Finding the biaxial strain in the (0001) plane that gives MoN (P6_3/mmc) a target mean nearest-neighbour distance

The aim of this search is to find the biaxial strain in the (0001) plane at which the mean nearest-neighbour distance of MoN (P6_3/mmc) reaches 2.144 Å, within 0.001 Å. Each run is an r2SCAN calculation in the unnamed plane-wave code. Only the settings -1.6, -0.8, 0, +0.8 and +1.6 % can be computed.

A first run is made at 0 %. It gives 2.156 Å. Because stretching a crystal usually moves its atoms apart, and the value so far is too high, the workflow moves to -0.8 %. This run gives 2.150 Å. A straight line through the last two runs reaches the target at about -1.60 %. The nearest available setting is -1.6 %, which gives 2.144 Å. This result is within the tolerance, so the search ends here.